## B4C (Cm): finding the share of C replaced by Ge that gives a chosen mean nearest-neighbour distance

The target is a mean nearest-neighbour distance of 1.707 Å for B4C (Cm), to within 0.009 Å. Runs with PBEsol in VASP 6.6.1 at different values of the share of C replaced by Ge are used to locate it. The available settings for this search are 0, 33.3, 66.7 and 100 %, so the answer has to be taken from these alone.

Starting at 0 %, we obtain 1.609 Å. With the first run at the extreme setting and its value too low, there is no room to move outward. The search proceeds with 33.3 % and obtains 1.655 Å. A straight line through the last two runs reaches the target at about 71 %. The nearest available setting is 66.7 %, which gives 1.705 Å. The run at 66.7 % gives 1.705 Å, which meets the target of 1.707 Å. In total, three runs were needed.